At what biaxial strain in the (0001) plane does Ba3SrNb2O9 (P6_3/mmc) reach a band gap of 3.44 eV, to within 0.01 eV? Calculations with PBEsol in VASP answer this. Any answer must be taken from the settings that can actually be run, which are 0, +1, +2 and +3 %.

We start at 0 %, which gives 3.49 eV. The first run used the setting at one end of the range, and its value came out too high. That leaves only the settings on one side, so +1 % is tried next. It gives 3.44 eV. That is close enough to the target of 3.44 eV, and the search stops after two runs.